Calculations with PBE in SIESTA 5.4.2 are carried out at several values of the thickness of a film with (11-20) faces until the ionisation energy of SnPbSe2 (R-3m) lies within 0.010 eV of 4.379 eV. The crystal structures had previously been relaxed with r2SCAN. Calculations are available at the following settings only: 4.3, 8.7, 13 and 17.3 Å.

The search begins at 4.3 Å, which gives 4.545 eV. At the extreme setting used first, the value was too high. This leaves only the settings on one side to be tried. The run at 13 Å gives 4.379 eV. The search concludes at 13 Å, where the value of 4.379 eV satisfies the target of 4.379 eV, after two runs.